To find a crystal among 9 crystals that contain germanium with a maximum zone-centre phonon frequency without LO shift of 383.7 cm⁻¹ (within 20.0 cm⁻¹), I calculated candidates one at a time using MACE-MPA-0 in MACE 0.3.16. The table below lists the mean nearest-neighbour distance of each candidate, as known from earlier calculations.

```
candidate    structure  mean nearest-neighbour distance (Å)
MgGeN2           I-42d                               1.9453
Ni7IrSi6Ge2         Pm                               2.3154
Mg4SiGeO8        F-43m                               1.8375
CoPdGe        P6_3/mmc                               2.5081
Au2HgGeS4        I-42m                               2.3826
Zr6NbGeO16          C2                               1.9925
CdAu2Ru2Ge       P-6m2                               2.6644
CoPtSiGe            Pm                               2.3566
NiPdSiGe        Pmc2_1                               2.3666
```

Going by earlier results for crystals that contain germanium, those with a larger mean nearest-neighbour distance mostly have a lower maximum zone-centre phonon frequency without LO shift. This guides which one to try. The first candidate is CoPdGe, and its maximum zone-centre phonon frequency without LO shift comes out as 247.9 cm⁻¹. With the last result too low, Ni7IrSi6Ge2 follows (mean nearest-neighbour distance 2.3154 Å, which is smaller), and it gives 387.2 cm⁻¹. Close enough: this is the crystal that was wanted.